The question here is simple: which pressure gives Ni (bcc) a density of states near the Fermi level of 1.779 states/eV per atom, to within 0.005 states/eV per atom? We answer it step by step with LDA calculations in Quantum ESPRESSO. Each calculation has to use one of the settings listed here: 0, 2.5, 5 and 10 GPa.

At 0 GPa, the first run comes out at 1.817 states/eV per atom.

Our first run sat at one end of the range of settings, and the value it gave was too high. The only way forward is towards the other end, so we try 2.5 GPa next and obtain 1.793 states/eV per atom.

A straight line through the last two runs reaches the target at about 4.0 GPa. The nearest setting available is 5 GPa, which gives 1.767 states/eV per atom.

So no available setting is close enough. The target of 1.779 states/eV per atom lies between the results of the neighbouring settings 2.5 GPa and 5 GPa, both outside the tolerance. We report 5 GPa as the closest, with 1.767 states/eV per atom, and note that a straight line between the two results reaches the target at about 3.8 GPa.